Using VASP with PBEsol, we search for the strain along [1-100] under uniaxial stress that gives SiGe5N8 (R-3m) a minimum direct gap of 1.918 eV, accepting any result within 0.020 eV of this value. The setup permits computations at -3.6, -2.4, -1.2 and 0 %, and no further settings are included in the series.

At 0 %, the starting point of the search, the result is 2.127 eV. With the first run placed at the outermost setting and its result above the target, every remaining candidate lies on one side. The next step is -2.4 %, and it gives 1.911 eV. With this value inside the tolerance, the search is complete after two runs. An interpolation between the calculated points indicates that the value would equal 1.918 eV at roughly -2.32 %.